# The search for a given mean nearest-neighbour distance among crystals that contain gold

The aim is to identify which of 9 crystals that contain gold has a mean nearest-neighbour distance of 2.34 Å, to within 0.04 Å. The mean nearest-neighbour distance is calculated with PBE in Quantum ESPRESSO 7.5, one candidate at a time. The mean atomic mass of each candidate is already known and is listed in the following table.

```
candidate  structure  mean atomic mass (u)
Au2Se3          Fdd2                   126
CuAuI2          P3m1                   129
K2AuBi          Cmcm                   121
AgAu4           R-3m                   179
Na2NbAuO4      P-6m2                    50
FeAuPd6       P4/mmm                   111
LaAgAu         P-6m2                   148
V2MnAuO7          C2                    42
KAu3O2         P-3m1                   110
```

Among crystals that contain gold, a higher mean atomic mass has generally been found to accompany a larger mean nearest-neighbour distance in earlier results. The selection of candidates is guided accordingly. Starting with V2MnAuO7, the calculated mean nearest-neighbour distance is 1.78 Å. Since the result falls short of the target, the next candidate is chosen with a higher mean atomic mass. This is FeAuPd6, with a mean atomic mass of 111 u, and its calculation yields 2.74 Å. The result is above the target, which points to a crystal with a lower mean atomic mass. For Na2NbAuO4, with a mean atomic mass of 50 u, the value obtained is 2.07 Å. The result is below the target, which points to a crystal with a higher mean atomic mass. For KAu3O2, with a mean atomic mass of 110 u, the value obtained is 2.33 Å. The deviation from the target lies within the tolerance. This crystal is accordingly the one sought, found after four runs.